## The minimum optical phonon frequency across crystals of space group P3m1 and the crystal closest to a target

We are looking among 10 crystals of space group P3m1 for one with a minimum optical phonon frequency of 46.78 cm⁻¹, give or take 4.00 cm⁻¹. Each candidate is calculated separately with PBE in Quantum ESPRESSO.

We already have the mean nearest-neighbour distance for all candidates from earlier calculations. Here they are.

| candidate | mean nearest-neighbour distance (Å) |
|---|---|
| LuBiO3 | 2.29 |
| MgCd2Te3 | 2.84 |
| InAlN2 | 1.99 |
| MgCd2Se3 | 2.64 |
| YInN2 | 2.21 |
| ScGaInN3 | 2.23 |
| YScInN3 | 2.33 |
| TiNbN2 | 1.97 |
| MgCd2S3 | 2.52 |
| Hg2SeS | 2.63 |

Among crystals of space group P3m1, a larger mean nearest-neighbour distance has mostly gone with a lower minimum optical phonon frequency in earlier results. That guides which candidate we try.

1. We start with MgCd2Se3: 32.40 cm⁻¹.
2. The result falls short, so we pick MgCd2S3, whose mean nearest-neighbour distance is smaller at 2.52 Å. We get 39.70 cm⁻¹.
3. Drawing a line through the last two points, the target sits near a mean nearest-neighbour distance of 2.40 Å. YScInN3 comes closest with 2.33 Å and gives 98.23 cm⁻¹.

Look at the interval first. The rule and the results put the wanted mean nearest-neighbour distance between 2.33 Å and 2.52 Å. Then look at what is still untried: none of it lands in that interval. That leaves MgCd2S3 as the closest result, at 39.70 cm⁻¹, after three runs.